Candidates: 12 crystals that contain gallium. Wanted: a band gap of 4.201 eV, tolerance 0.100 eV. The band gap is computed candidate by candidate with PBEsol0 in the unnamed code. Relaxation of the structures preceded these runs and used PBE.

Candidates and their known mean atomic mass:

```
candidate       structure  mean atomic mass (u)
Sc3AlGa2N6             Cm                  32.1
Al3Ga2Sb2As3          R3m                  68.9
GaAs          zinc blende                  72.3
Ga3InN4              Amm2                  47.5
Ga2SiGeO7              Cm                  32.0
ScGaInN3             C2/m                  45.3
ScGaInN3             C2/c                  45.3
Ga3InN4                Pm                  47.5
Al4GaAs4P             R3m                  50.8
ScGaInN3             Imm2                  45.3
Ga3InP4              Amm2                  56.0
LaGa2BiO6           P-3m1                  58.3
```

Known trend for crystals that contain gallium: as mean atomic mass rises, band gap mostly falls. The choice of candidates follows this.

1. Starting candidate: GaAs, with 1.525 eV.
2. That is too low. Next comes a crystal with a lower mean atomic mass: ScGaInN3 (C2/m), at 45.3 u. It gives 3.466 eV.
3. Drawing a straight line through the last two results gives a mean atomic mass of about 35.1 u. Sc3AlGa2N6, at 32.1 u, is the nearest candidate left. Its result is 4.228 eV.

This is the crystal the search was for. The search ends.